## Determination of the pressure at which Zr2HfTiSi4 (Pmm2) attains a specified density

This entry determines, by calculations with MACE-MPA-0 in MACE 0.3.16, the pressure that brings the density of Zr2HfTiSi4 (Pmm2) to 6.60 g/cm³ within 0.03 g/cm³. Results can be obtained at 0, 3, 6, 9 and 12 GPa and at no other setting.

The search begins at 3 GPa, which gives 6.46 g/cm³.
It is known that pressure raises the density. With the current value too low, the appropriate next setting is therefore 9 GPa, giving 6.72 g/cm³.
A straight line through the last two runs reaches the target at about 6.2 GPa. The nearest available setting, 6 GPa, gives 6.59 g/cm³.
The result meets the target within the tolerance, and the search stops here, after three runs.